**Tuning the density of ZnGa2S4 (I-4) through the biaxial strain in the (001) plane**

We look for the biaxial strain in the (001) plane that gives ZnGa2S4 (I-4) a density of 3.647 g/cm³, within 0.008 g/cm³, using PBE calculations in SIESTA 5.4.2. The available runs cover -2, -1, 0, +1 and +2 % and nothing in between.

The search opens at 0 %, where the result is 3.610 g/cm³. So far the result is too low, and stretching a crystal usually lowers its density. That points the search toward -1 %, where the value becomes 3.650 g/cm³. The value meets the target of 3.647 g/cm³ within the tolerance. The search is complete after two runs. To hit 3.647 g/cm³ exactly, interpolation between the runs suggests a setting of about -0.92 %.